The task is to find the pressure that brings the density of Cu2O (Pn-3m) to 6.776 g/cm³, within 0.040 g/cm³. Each run is a calculation with PBEsol in VASP. The calculations are limited to the settings 0, 5, 10, 15 and 20 GPa.

The first run is at 5 GPa. It gives 6.495 g/cm³.
The value so far is too low. We know that pressure raises the density. This tells us which side to search. The next setting is 10 GPa, and it gives 6.697 g/cm³.
The direction is correct. The step was too small, so we try 15 GPa. This gives 6.880 g/cm³.
No available setting meets the tolerance. The target 6.776 g/cm³ falls between the results for 10 GPa and 15 GPa, which are neighbours. We report 10 GPa as the closest, giving 6.697 g/cm³. Linear interpolation puts the target near 12.2 GPa.